# Target change in volume per atom for CaPd2 (cubic Laves): a scan over pressure

At which pressure does CaPd2 (cubic Laves) have a change in volume per atom of -2.666 %, to within 0.200 %? We address this with r2SCAN calculations in VASP. Only the settings 1.5, 3, 4.5 and 6 GPa were available for the runs.

The first run, at 1.5 GPa, gives -1.374 %.

Since the first setting lies at one end of the range, a result that is too high leaves only one side open. The search moves to 4.5 GPa. This run gives -3.854 %.

A linear estimate from the last two points puts the target near 3.1 GPa. We run at 3 GPa, the closest setting available. The result is -2.667 %.

This is close enough to the target value of -2.666 %. The search therefore ends.